Target: an effective hole mass of 0.35 mₑ, within 0.06 mₑ, among 9 crystals of space group Fm-3m. Candidates are calculated one at a time with PBEsol in Quantum ESPRESSO 7.5. The minimum direct gap of each candidate is known from earlier calculations:

```
candidate   minimum direct gap (eV)
Ba2TaBiO6                      2.61
MgWPb2O6                       2.67
Rb2KAsF6                       4.51
Na3Sb                          0.49
Rb2TlBiCl6                     1.73
BiF3                           4.22
ZrTiPb2O6                      2.44
Cs2AgSbCl6                     2.26
Ba2MgSO6                       1.50
```

The choice relies on earlier results for crystals of space group Fm-3m: where the minimum direct gap is larger, the effective hole mass is mostly larger.

1. First candidate: MgWPb2O6. Its effective hole mass is 0.45 mₑ.
2. Too high. Next is ZrTiPb2O6, with the smaller minimum direct gap of 2.44 eV, giving 0.44 mₑ.
3. Above target. Cs2AgSbCl6, whose minimum direct gap is smaller at 2.26 eV, gives 0.37 mₑ.

This is the crystal that was sought. The search ends.